We look for the biaxial strain in the (001) plane at which NaLiSn4As4 (P2/m) has a volume per atom of 26.54 Å³, within 0.05 Å³, and run PBE calculations in CP2K to find it. We pick the answer from -1.6, -0.8, 0, +0.8 and +1.6 %, because those are the only settings we can run.

The first run, at 0 %, gives 26.12 Å³. With the value too low, we turn to +1.6 %, because stretching a crystal usually gives it more volume. This run gives 26.57 Å³. That is close enough to the target of 26.54 Å³, and the search ends. Interpolating between the runs, exactly 26.54 Å³ lies at about +1.493 %.